The goal is a lattice parameter c of 8.9496 Å for K2NaBiF6 (P4/mmm), give or take 0.0300 Å. The question is what pressure gets there. We use PBEsol calculations in GPAW to find out. Runs were possible at a fixed set of settings only. These were 0, 1.5, 3 and 6 GPa.

At 6 GPa, the calculation gives 8.6687 Å.

The current value is too low. Here the physics helps, since pressure usually shortens the lattice parameters. The next setting is therefore 1.5 GPa. It gives 9.0422 Å.

A linear estimate from the last two results points to about 2.6 GPa. We run the closest setting, 3 GPa, and get 8.8858 Å.

Between 1.5 GPa and 3 GPa there are no other settings to try. Their results fall on either side of 8.9496 Å, but neither is close enough. The nearer one is 3 GPa, which gives 8.8858 Å. A straight line between the two results crosses the target at about 2.4 GPa.